The question here is at which strain along [110] under uniaxial stress the Drude plasma energy of ZrAg (P4/nmm) reaches 4.431 eV, within 0.010 eV. I answer it with calculations using PBEsol in the unnamed plane-wave code. For reference, the settings that can be run are 0, +1.2, +2.4 and +3.6 %. Values in between cannot be computed directly.

Starting at 0 %, the calculation gives 4.625 eV. The value from the first run, taken at an end of the range, was too high. The settings left to try all lie on the same side of it. Of these, +2.4 % is next, with a result of 4.497 eV.

A straight line through the last two runs reaches the target at about +3.6 %. The nearest available setting is +3.6 %, which gives 4.425 eV. That is close enough to the target of 4.431 eV, and the search stops after three runs.